The goal here is to find, among 8 crystals of space group R3m, a crystal with a minimum direct gap of 3.380 eV, within 0.100 eV. Each candidate is calculated separately with WC in Elk. Before these calculations, the structures had been relaxed with another method, PBE. Before the search begins, the mean atomic mass is known for every candidate. The table lists these values.

\begin{tabular}{lr}
\hline
candidate & mean atomic mass (u) \\
\hline
BaTiO3 & 46.64 \\
GeSnS2 & 63.86 \\
Si3Ge & 39.22 \\
NaNbO3 & 32.78 \\
Zn2TeSe & 84.33 \\
GeSnTe2 & 111.63 \\
HfPbO3 & 86.74 \\
GeSnSe2 & 87.32 \\
\hline
\end{tabular}

We can narrow the search with a trend seen in earlier results for crystals of space group R3m: those with a higher mean atomic mass mostly have a smaller minimum direct gap.

The first candidate is GeSnTe2, with a minimum direct gap of 0.528 eV.

That is too low. Moving to a lower mean atomic mass, we take BaTiO3, whose mean atomic mass is 46.64 u. Its result is 3.029 eV.

The linear estimate from the last two results is a mean atomic mass of about 37.52 u. The closest remaining candidate is Si3Ge, with 39.22 u, and it yields 0.978 eV.

The result for Si3Ge went the wrong way, despite the rule of thumb. The mean atomic mass alone does not settle the question, so we keep searching. Since the result is below the target, we look for a lower mean atomic mass. NaNbO3, at 32.78 u, gives 3.385 eV.

With a result this close to 3.380 eV, this crystal is the answer, found after four runs.